## Identification of a crystal with a target formation energy among crystals that contain tellurium

For a set of 8 crystals that contain tellurium, a candidate with a formation energy of -0.61 eV/atom, within 0.02 eV/atom, was sought. The calculations were performed with the unnamed plane-wave code and PBEsol, one candidate at a time.

The candidates are listed below together with their known mean atomic mass.

| candidate | structure | mean atomic mass (u) |
|---|---|---|
| Pb2TeSe | P4/nmm | 155.24 |
| AlCu2AgTe4 | I-42m | 96.54 |
| BeHg4Te4Se | R3m | 140.07 |
| Ge5SnTe6 | Pm | 103.95 |
| MgZnAlCuTe4 | I-4 | 86.33 |
| Zn4Te2SeS | P3m1 | 78.47 |
| Zn5TeSe2S2 | Imm2 | 67.66 |
| Zn4TeSe2S | I-42m | 72.39 |

Candidates were selected with the help of earlier results for crystals that contain tellurium, which show that a higher mean atomic mass mostly coincides with a higher formation energy.

For Zn4Te2SeS, the first candidate, the formation energy was calculated as -0.52 eV/atom. The value being above the target, the next candidate was Zn5TeSe2S2, which has a lower mean atomic mass (67.66 u). It gave -0.65 eV/atom. Fitting a straight line to the last two results pointed to a mean atomic mass of about 70.99 u. Next was Zn4TeSe2S, with 72.39 u, the nearest available. Result: -0.62 eV/atom. Since this result lies within the tolerance, the search was concluded with this crystal.